The aim was to find the pressure at which BaCaW2O8 (I-4) has a density of 7.0 g/cm³, to within 0.1 g/cm³, using PET-OMat-S calculations in UPET. Calculations are available only at 0, 5, 10 and 15 GPa, so the answer is limited to these settings.

At 0 GPa, the starting point, the result is 5.9 g/cm³.

Given that pressure raises the density, a value that is too low points toward 10 GPa, and the run there gave 6.7 g/cm³.

A linear estimate from the last two runs points to about 13.7 GPa. We used 15 GPa, as near to this as possible, and found 7.0 g/cm³.

The target, 7.0 g/cm³, is thus reached within the tolerance after three runs, and the search ends.